## BaTiO3 (I4/m): setting the volume per atom by means of biaxial strain in the (001) plane

Calculations with PBE in VASP are carried out at several settings of biaxial strain in the (001) plane in order to determine where the volume per atom of BaTiO3 (I4/m) reaches 15.86 Å³, within 0.04 Å³. The set of admissible settings is restricted to -2, -1, 0, +1 and +2 %.

The first run, at 0 %, gives 15.66 Å³.
At this stage the result is too low. It is known that stretching a crystal usually gives it more volume. The search therefore moves to +2 %, where the calculated value is 16.06 Å³.
On a linear estimate from the last two runs, the target lies near +1.0 %. The closest setting available is +1 %, and the result there is 15.86 Å³.
This is sufficiently close to 15.86 Å³, and the search concludes at this point.

A complete record of the runs described above, in the order of execution, is given below.

```
strain (%)  volume per atom (Å³)
0                          15.66
2                          16.06
1                          15.86
```